The goal was to identify which of 9 crystals that contain gallium has a formation energy of −2.5456 eV/atom to within 0.0800 eV/atom. For this purpose, the formation energy was calculated with PBEsol in VASP, one candidate after another. The candidates and their volume per atom, taken from earlier calculations, are summarised in the following table.

| candidate | volume per atom (Å³) |
|---|---|
| AlGa2N3 (Imm2) | 11.1 |
| Ti3Ga2Cu3B (Amm2) | 13.2 |
| AlGaIn2Sb4 (I-4) | 31.6 |
| Ga2In4Sb3AsP2 (P1) | 28.1 |
| Sc2GaBiO6 (Cm) | 11.8 |
| Cs2NaGaCl6 (R-3m) | 27.9 |
| Ga2BSbAs2 (I-4m2) | 21.1 |
| GaCuW2O8 (P2) | 10.7 |
| Cr3GaP (Pm-3m) | 15.1 |

Since earlier results for crystals that contain gallium show that a higher formation energy is mostly found where the volume per atom is larger, the search was directed accordingly.

The initial calculation, for AlGaIn2Sb4, gives −0.0927 eV/atom.

The value exceeds the target, and we therefore selected Sc2GaBiO6, whose volume per atom of 11.8 Å³ is smaller. Its calculation gives −2.5385 eV/atom.

Its value matches the target of −2.5456 eV/atom within the tolerance, so this is the crystal that was sought.